## Finding the biaxial strain in the (100) plane that gives NbW2Si3Ge3 (I4mm) a chosen volume per atom

Using PET-OMAD-S in UPET 0.3.1, I searched for the biaxial strain in the (100) plane at which NbW2Si3Ge3 (I4mm) has a volume per atom of 14.85 Å³, with a tolerance of 0.04 Å³. In practice, runs were possible at the following settings and no others: -2, -1, 0, +1 and +2 %.

A first run was made at 0 %, and the result is 14.46 Å³. It is known that stretching a crystal usually gives it more volume. As the result up to this point was too low, this pointed towards +1 %, which gave 14.65 Å³. The last two runs, joined by a straight line, point to about +2.1 %. At +2 %, the closest setting to that, the value is 14.84 Å³. As this falls within the tolerance, no further runs were needed.